I search 10 crystals that contain germanium for a mean nearest-neighbour distance of 2.4078 Å, within 0.0400 Å, calculating each candidate in turn with TPSS in VASP 6.6.1.

The table below lists the mean atomic mass of each candidate, which is already known.

```
candidate,structure,mean atomic mass (u)
BaGeF6,R-3m,40
Si4GeSn2C,Cm,54
SiGeO4,Imm2,27
Si3Ge,P3m1,39
BaPtGe,P-6m2,135
ZnGeO3,R3c,37
Al3Ge2,P4/mbm,45
Al3Ge,P6_3/mmc,38
GeSnS2,Cm,64
Ge3SnPb2,I-4m2,125
```

Among crystals that contain germanium, a higher mean atomic mass has mostly gone with a larger mean nearest-neighbour distance in earlier results, and this guides my choice.

I start with Al3Ge2, which gives 2.7200 Å. Too high, so I move to a lower mean atomic mass and pick SiGeO4 (27 u). The result is 1.6515 Å. The straight line through the last two results crosses the target at a mean atomic mass near 40 u. The nearest candidate still open is BaGeF6, with 40 u, and its result is 1.9464 Å. No untried candidate has a mean atomic mass in the window from 40 u to 45 u, which is where the results and the search rule point. I therefore end the search after three runs. The nearest value came from Al3Ge2: 2.7200 Å.